Adjusting pressure to reach a chosen density in GaFe6Sn (P-6m2)

The task was to determine at which pressure GaFe6Sn (P-6m2) has a density of 8.68 g/cm³ to within 0.02 g/cm³. I answered it with PBE runs in GPAW. Only the settings 0, 2.5, 5 and 7.5 GPa are open to me for calculations.

I began with a run at 0 GPa, which gave 8.32 g/cm³.

So far the result is too low. It is known that pressure raises the density. On that basis I continued with 5 GPa, which gave 8.57 g/cm³.

The linear estimate from the two latest runs is 7.2 GPa. Taking the nearest setting, 7.5 GPa, I obtained 8.69 g/cm³.

The result lies within the tolerance of the target, so no further runs are needed.